Selecting from crystals that contain carbon by density

Among 16 crystals that contain carbon, we look for a density of 7.313 g/cm³, within 0.300 g/cm³. The density of each candidate is calculated in turn, with r2SCAN in VASP. Here are the candidates together with their known mean atomic mass.

```
candidate,mean atomic mass (u)
MoSi7C8 (R3m),24.3
Si5Ge2Sn2C (Cm),53.5
ZrC (wurtzite),51.6
Sc3C2Br (P-3m1),39.8
Mo3C2 (P4/mbm),62.4
Zr3Ti3C2N4 (Pmm2),41.4
ZrAl5C6 (C2/m),24.8
HfNbWC3 (P3m1),81.9
LuYP4C4 (P4/m),43.6
SiSnPbC (P3m1),91.5
ZrHf2C2N (C2/m),81.0
Ta2Nb2CN3 (I4/mmm),75.2
HfSiC2 (R3m),57.6
Zr3NbC4 (R-3m),51.8
Ta3Nb2WC6 (P-62m),82.0
Re3SnC (Pm-3m),137.9
```

Earlier results for crystals that contain carbon show that those with a higher mean atomic mass mostly have a higher density. We use this to guide the choice.

The search starts at Re3SnC, and the density we obtain is 16.150 g/cm³. To bring the result down, we pick a crystal with a lower mean atomic mass, namely Ta2Nb2CN3 at 75.2 u. The calculation gives 11.527 g/cm³. Too high. We therefore choose LuYP4C4, with a lower mean atomic mass of 43.6 u, and obtain 4.658 g/cm³. Drawing a straight line through the two latest results, we expect the target at a mean atomic mass of about 55.8 u. We take HfSiC2, at 57.6 u, and obtain 7.308 g/cm³. With 7.308 g/cm³, HfSiC2 is within range of 7.313 g/cm³. The search took four runs.